Here the pressure is varied until the mean nearest-neighbour distance of Lu2TlAg (Heusler) lies within 0.01 Å of 3.14 Å. Every run uses r2SCAN and the program VASP 6.6.1. Runs are available at 0, 1.5, 3, 4.5 and 6 GPa only, so the answer must be sought among these settings.

A first calculation at 3 GPa yields 3.10 Å. As the current value is too low and pressure usually brings the atoms closer together, the search moves to 0 GPa. This gives 3.14 Å. We are within the tolerance, so the search is complete.